Calculations with AM05 in SIESTA 5.4.2, one candidate at a time, look for a minimum optical phonon frequency of 48 cm⁻¹ within 5 cm⁻¹ among 12 crystals that contain germanium.

Below are the volumes per atom of all candidates, as calculated earlier.

| candidate | volume per atom (Å³) |
|---|---|
| GeSn2S3 (P-3m1) | 22.603 |
| Ni3Ge (Cu3Au type) | 10.970 |
| ZrGeO4 (Cmmm) | 11.319 |
| Si2Ge3Pb (I-4m2) | 24.763 |
| SiGe (P-3m1) | 21.598 |
| MgGeN2 (R3m) | 12.266 |
| WGe (WC type) | 15.615 |
| Cu2HgGeS4 (I-42m) | 19.951 |
| Si5Ge (I-4m2) | 20.767 |
| Si2Ge3Sn (I-4m2) | 23.911 |
| SrGeN2 (P4/nmm) | 14.159 |
| Si6GeSn (R3m) | 22.242 |

Among crystals that contain germanium, those with a larger volume per atom have mostly had a lower minimum optical phonon frequency in earlier results, which guides the search.

1. Starting with Si5Ge: minimum optical phonon frequency 108 cm⁻¹.
2. The result is too high, which points to a larger volume per atom. The next candidate is therefore Si2Ge3Pb, with a volume per atom of 24.763 Å³, and it gives 43 cm⁻¹.

Match found after two runs: this crystal meets 48 cm⁻¹ within tolerance.